### Finding a target maximum zone-centre phonon frequency without LO shift among crystals of space group Amm2

Our goal is a maximum zone-centre phonon frequency without LO shift of 680 cm⁻¹, within 20 cm⁻¹, among 14 crystals of space group Amm2. We run PBE in GPAW on one candidate at a time. Before starting, here is the mean atomic mass of every candidate, taken as known.

```
candidate,mean atomic mass (u)
Ge5C3,50
Al4BiP3,51
SnPbO3,75
TiSnPb2O6,68
PbTiO3,61
TiTaGe2,94
ZrTiSn2O6,47
Ga3AlAs4,67
ZrSiGe2,66
Lu2Al2InAs,99
Ge7Sn,78
Ca2TiSnO6,34
ZrTiGe2O6,38
In4SbP3,84
```

Within crystals of space group Amm2, earlier results link the two properties. Crystals with a higher mean atomic mass mostly have a lower maximum zone-centre phonon frequency without LO shift, and we pick the next candidate with this in mind.

The search begins with PbTiO3. Its maximum zone-centre phonon frequency without LO shift is 595 cm⁻¹.

Too low. We pick Al4BiP3, whose mean atomic mass is lower at 51 u, and obtain 417 cm⁻¹.

The result for Al4BiP3 breaks the rule of thumb, a reminder that the mean atomic mass is not the only factor. The search continues. We are below the target. The next crystal, Ca2TiSnO6, has a lower mean atomic mass (34 u) and gives 790 cm⁻¹.

Drawing a straight line through the last two points, we expect the target near a mean atomic mass of 39 u. We pick ZrTiGe2O6 (38 u), the nearest remaining, and get 716 cm⁻¹.

A linear estimate from the last two results points to a mean atomic mass of roughly 40 u. The closest candidate left is ZrTiSn2O6, at 47 u, which gives 691 cm⁻¹.

That matches the target within the tolerance, and the search ends with this crystal.